### ZnAlGaO4 (R3m): finding the strain along [11-20] under uniaxial stress that gives the wanted uniaxial stress

The task: find the strain along [11-20] under uniaxial stress at which ZnAlGaO4 (R3m) has a uniaxial stress of -1.930 GPa, within 0.400 GPa. We use PBE in VASP 6.6.1 for each run. Pick from -3, -1.5, +1.5 and +3 %. Those are the only settings we can run.

The first run, at +1.5 %, gives 1.859 GPa. The last value was too high. Since more stretching needs more tensile stress, the right move is toward -1.5 %. The result there is -1.974 GPa. Good, that is within the tolerance. No more runs are needed.